Calculations with PBEsol in VASP were used to find the strain along [100] under uniaxial stress that brings the volume per atom of Fe3Co3Ni4Pd2 (Cm) to 11.50 Å³ within 0.01 Å³. The computed settings are restricted to 0, +1.2, +2.4 and +3.6 %.

Starting at 0 %, the calculation gives 11.40 Å³. It is known that stretching a crystal usually gives it more volume. As the value so far is too low, the next run used +1.2 % and yielded 11.45 Å³. A linear estimate based on the last two runs gives about +2.4 %. Of the available settings, +2.4 % is closest. It yields 11.50 Å³. The deviation from the target of 11.50 Å³ is within the tolerance, and the search ends after three runs.